Strain along [0001] under uniaxial stress as a route to a target Fermi velocity in CuSn (NiAs type)

Calculations with PBEsol in VASP are used to find at which strain along [0001] under uniaxial stress the Fermi velocity of CuSn (NiAs type) comes to 11.854 ×10⁵ m/s, within 0.010 ×10⁵ m/s. Runs could be performed at -4.5, -3, -1.5 and 0 % and at no other settings.

To begin with, a run at 0 % gives 11.642 ×10⁵ m/s. With the first run placed at the extreme end of the range and its result too low, the search could only move in one direction. -1.5 % was therefore tried next, giving 11.730 ×10⁵ m/s. Drawing a straight line through the last two results puts the target near -3.6 %, so the next run is at -3 %, the closest setting available. It gives 11.798 ×10⁵ m/s. By a linear estimate from the last two runs, the target lies at about -4.2 %. At -4.5 %, the nearest setting available, the value is 11.857 ×10⁵ m/s. Since this is within the tolerance of the target value, the search was complete after four runs.